Screening crystals that contain tungsten for a target density of states near the Fermi level

This brief records a search among 11 crystals that contain tungsten for a density of states near the Fermi level of 0.447 states/eV per atom (tolerance 0.010 states/eV per atom). Each candidate is calculated in turn with CP2K at the PBEsol level. The structures used here are those obtained from an earlier relaxation with PBE. Each candidate is listed below together with its known mean atomic mass.

| candidate | structure | mean atomic mass (u) |
|---|---|---|
| NbWMoC3 | Amm2 | 68 |
| VWN2 | P4/mmm | 66 |
| WSiC2 | R3m | 59 |
| RuWN2 | P6_3/mmc | 78 |
| Au7W | Im-3m | 195 |
| WMoN2 | P3m1 | 77 |
| VWCN | R3m | 65 |
| PdWGe | P-62m | 121 |
| TiWSe2 | P-3m1 | 97 |
| CuW | P4/mmm | 124 |
| WSiC2 | P6_3mc | 59 |

For crystals that contain tungsten, previous results indicate that the density of states near the Fermi level is mostly higher where the mean atomic mass is higher. The choice of candidates is guided accordingly.

RuWN2 is calculated first. Its density of states near the Fermi level is 0.715 states/eV per atom. The result is too high, so a crystal with a lower mean atomic mass is taken next: WSiC2 (R3m), with a mean atomic mass of 59 u. It gives 0.393 states/eV per atom. Being too low, the last result points to a higher mean atomic mass. NbWMoC3, with 68 u, is calculated next and gives 0.484 states/eV per atom. From the last two results, a straight line indicates a mean atomic mass of roughly 64 u. VWCN, whose mean atomic mass of 65 u is nearest among those left, gives 0.447 states/eV per atom. This candidate satisfies the target within the tolerance, which completes the search after four runs.